# A screen of crystals that contain antimony by formation energy

To find which of 15 crystals that contain antimony reached a formation energy of −0.307 eV/atom, within 0.030 eV/atom, candidates were calculated singly with SevenNet-l3i5+D3(BJ) in SevenNet 0.13.0. The volume per atom of the candidates had been calculated before, and the values appear in the table below.

| candidate | structure | volume per atom (Å³) |
|---|---|---|
| Sb2S3 | Pnma | 23.380 |
| Sb4Te4SeS | Pm | 29.603 |
| VSbBr8 | P2 | 30.603 |
| Al2GaIn3Sb6 | Cm | 31.774 |
| BiSb3Se6 | R3m | 26.445 |
| SnSb2Te2Se2 | R3m | 28.664 |
| Al5GaIn2Sb4As4 | P1 | 27.490 |
| Al4SbAs3 | P3m1 | 24.321 |
| BiSbTeSe2 | R-3m | 28.944 |
| BiSb3S6 | R3m | 23.507 |
| In4SbAs2P | Amm2 | 29.335 |
| AgSbO2 | P4mm | 14.140 |
| Sb2Se5 | C2/m | 29.821 |
| GaIn5Sb6 | Cm | 33.958 |
| GaIn4Sb5 | I-4 | 33.651 |

Earlier results for crystals that contain antimony showed that those with a larger volume per atom mostly had a higher formation energy, and this guided the choice. The first candidate was SnSb2Te2Se2, with a formation energy of −0.260 eV/atom. The value was too high, pointing to a smaller volume per atom. The next candidate, Al5GaIn2Sb4As4 with 27.490 Å³, gave −0.026 eV/atom. Contrary to the rule of thumb, Al5GaIn2Sb4As4 took the value further from the target. The volume per atom alone did not decide the outcome, and the search continued. With the result too high, the next pick was BiSb3S6, whose volume per atom was smaller at 23.507 Å³. It gave −0.383 eV/atom. According to a linear estimate, the target corresponded to a volume per atom of about 24.355 Å³. The best match left was Al4SbAs3, at 24.321 Å³, giving −0.317 eV/atom. With that result, the search had found its crystal after four runs.